The task is to find the biaxial strain in the (10-10) plane at which the Fermi velocity of NbCrSe2 (P-6m2) reaches 3.514 ×10⁵ m/s, within 0.020 ×10⁵ m/s. PBEsol calculations in Quantum ESPRESSO provide the answer. We can run calculations only at -2, -1, 0 and +1 %.

Starting at 0 %, the result is 3.409 ×10⁵ m/s. The value falls short of the target. A single run gives no direction, so we try -1 % next and get 3.519 ×10⁵ m/s. That meets the target of 3.514 ×10⁵ m/s within the tolerance, and the search stops. An interpolation between runs puts the exact value of 3.514 ×10⁵ m/s near -0.95 %.